Picking a crystal with a set minimum direct gap from crystals that contain lithium

Here the task is to pick, out of 13 crystals that contain lithium, one whose minimum direct gap is 3.01 eV, within 0.20 eV. Each candidate is run separately with HSE06 in VASP 6.6.1. Structures came from an earlier relaxation with PBEsol.

Below is the mean atomic mass of each candidate, which is known in advance.

\begin{tabular}{lrr}
\hline
candidate & structure & mean atomic mass (u) \\
\hline
NaLiBr2 & P4/mmm & 47 \\
NaLiHgTe2 & P-4m2 & 97 \\
Li2NbBiO6 & R-3 & 41 \\
K3LiCr2O8 & P-3m1 & 25 \\
LiAuRe2O8 & I-4 & 59 \\
Li5PS4Cl2 & Amm2 & 22 \\
LiCl & rock salt & 21 \\
LiAgO & half-Heusler & 44 \\
Li3NbTe3S & R3m & 66 \\
LiScTe2 & R3m & 77 \\
LiHS & Pmc2\_1 & 13 \\
Li2BiSbO6 & R3 & 44 \\
K5LiSe3 & P-62m & 49 \\
\hline
\end{tabular}

To pick the next candidate, it helps that earlier results for crystals that contain lithium show the minimum direct gap mostly falling as the mean atomic mass rises: a higher mean atomic mass tends to mean a smaller minimum direct gap.

First up is K3LiCr2O8, which gives 4.34 eV. That is too high, so a crystal with a higher mean atomic mass comes next: Li2NbBiO6, whose mean atomic mass is 41 u. It gives 3.11 eV. This crystal matches 3.01 eV within tolerance, which ends the search.